Target onset of strong absorption for SnS (Cmcm): search over strain along [010] under uniaxial stress

The strain along [010] under uniaxial stress is sought at which SnS (Cmcm) has an onset of strong absorption of 1.45 eV, to within 0.01 eV. The onset of strong absorption is calculated with SCAN using VASP. The calculations used structures previously relaxed with r2SCAN+rVV10. Calculations are available only at the following settings: -1.6, -0.8, 0, +0.8 and +1.6 %.

The first run, at 0 %, gives 1.43 eV.

This is below the target, and a single run does not show which way to go, so a second run is made at +0.8 %. It gives 1.45 eV.

This meets the target within the tolerance. In total, two runs were needed.